### A search among crystals of space group R-3c for a chosen minimum direct gap

My question here is which of 12 crystals of space group R-3c reaches a minimum direct gap of 4.218 eV, with a tolerance of 0.100 eV. I answered it by calculating candidates one after another with PBEsol in FLEUR MaX-R8.1. The crystal structures used here had previously been relaxed with r2SCAN.

The table below gives the mean atomic mass of every candidate, which was known before the search began.

| candidate | mean atomic mass (u) |
|---|---|
| TeO3 | 44 |
| LiTaO3 | 47 |
| LaAlSe3 | 81 |
| Bi2O3 | 93 |
| ScAlO3 | 24 |
| Ca4PdO6 | 33 |
| Al2O3 | 20 |
| La2O3 | 65 |
| LaAlS3 | 52 |
| LaGaO3 | 51 |
| LaAlO3 | 43 |
| AlBiO3 | 57 |

For crystals of space group R-3c, previous results indicate that the minimum direct gap is mostly smaller when the mean atomic mass is higher. This tells me which candidate to take next.

The first candidate is LaAlSe3, with a minimum direct gap of 0.612 eV.

Since the value falls short of the target, the next candidate should have a lower mean atomic mass. I chose Ca4PdO6 (33 u) and obtained 1.823 eV.

As the value is too low, I went on to Al2O3, whose mean atomic mass of 20 u is lower. The calculation gives 6.138 eV.

A straight line through the last two results puts the target at a mean atomic mass of about 26 u. Of the remaining candidates, ScAlO3 comes nearest, at 24 u, and it gives 3.990 eV.

In all, I made four runs in this search. On the evidence of those runs and of the rule by which candidates were chosen, the crystal I was seeking should have a mean atomic mass between 20 u and 24 u, but no candidate left untried lies in that interval. The closest value among my results was 3.990 eV, obtained for ScAlO3.